To find the biaxial strain in the (10-10) plane at which the in-plane stress of BaAu2 (P6/mmm) is 0.55 GPa, within 0.05 GPa, I ran a series of calculations with optB88-vdW in VASP. Runs are possible only at -1, -0.5, +0.5 and +1 %, so that is the set of settings to choose from.

To begin with I tried -1 %, which gave -0.55 GPa. Since the value was too low and more stretching needs more tensile stress, the sensible next step was +0.5 %. It gave 0.26 GPa. From a linear estimate based on the last two runs, the target should lie near +1.04 %, so I went to the nearest available setting, +1 %, and got 0.52 GPa. Since this lies within the tolerance, the search was complete after three runs.